Here we're looking for the pressure that gives MgSnTe2 (P-6m2) a density of 4.86 g/cm³, within 0.06 g/cm³. The calculations are done with LDA in SIESTA. The runs are limited to 0, 1, 2 and 4 GPa, with nothing in between.

Our first run is at 0 GPa, and it comes out at 4.39 g/cm³. The value so far is too low, and we know that pressure raises the density. That points us to 2 GPa, which gives 4.71 g/cm³. Right direction, not enough. Next we try 4 GPa, further along, and get 5.03 g/cm³. No available setting hits the target. The results for 2 GPa and 4 GPa, which are next to each other, lie on either side of 4.86 g/cm³, but both fall outside the tolerance. The closest is 2 GPa, with 4.71 g/cm³. Linear interpolation between them gives about 2.9 GPa.

All the runs we just went through are collected below, in the order they were made.

| pressure (GPa) | density (g/cm³) |
|---|---|
| 0 | 4.39 |
| 2 | 4.71 |
| 4 | 5.03 |